What share of Si replaced by Ge brings Si4SnC5 (I-4m2) to the wanted lattice parameter c

The task is to find the share of Si replaced by Ge at which Si4SnC5 (I-4m2) has a lattice parameter c of 23.26 Å, to within 0.03 Å. The lattice parameter c is calculated with GFN1-xTB in tblite. Keep in mind that the crystal can be computed at 0, 25, 62.5, 87.5 and 100 % only.

We start at 100 %. The result is 23.47 Å. Next comes 87.5 %, which gives 23.40 Å. It is chosen because the first run, made at the extreme setting, gave a value that was too high, so only settings on the opposite side are left to try. A linear estimate based on the last two runs gives about 63 %. Running at the nearest setting, 62.5 %, yields 23.25 Å. That result is close enough to 23.26 Å, and the search stops after three runs.